Which of the crystals that contain hafnium reaches a wanted effective electron mass

Among 8 crystals that contain hafnium, I search for an effective electron mass of 1.52 mₑ within 0.10 mₑ, using PBEsol+U in SIESTA for one candidate after another. All structures come from an earlier relaxation with PBE. The table gives the minimum direct gap of each candidate, taken from earlier calculations.

| candidate | structure | minimum direct gap (eV) |
|---|---|---|
| ZrHfTi2O8 | I-4 | 3.51 |
| HfPbO3 | I4/m | 2.33 |
| ZrHfSi2O8 | I-4 | 4.33 |
| ZrHfSi2O8 | P2 | 3.85 |
| ZrHfGe2O8 | I-4 | 3.89 |
| ZrHfGe2O8 | P2 | 3.19 |
| ZrHfSiO6 | P3m1 | 2.34 |
| ZrHf2SnO8 | Pmm2 | 2.26 |

Among crystals that contain hafnium, those with a larger minimum direct gap have mostly shown a larger effective electron mass in earlier results. I relied on this when selecting candidates.

For ZrHf2SnO8, the first candidate, I get 0.43 mₑ.

Since the value is below the target, I choose ZrHfSiO6, whose minimum direct gap is larger at 2.34 eV. Its result is 1.47 mₑ.

With this result, the search is complete. This is the crystal I was after.